Calculations with mBJ in VASP were used to find the biaxial strain in the (0001) plane at which MgGeN2 (P3m1) has a band gap of 1.29 eV, within 0.01 eV. Before these calculations, the structures were relaxed with PBE, which is a different method. The accessible settings are restricted to -1, -0.5, 0, +0.5 and +1 %.

The first run, at 0 %, gave 1.17 eV. The result fell short of the target. A second run at −1 % was needed to see which way to move, and it gave 1.29 eV. This meets the tolerance. In total, the search required two runs.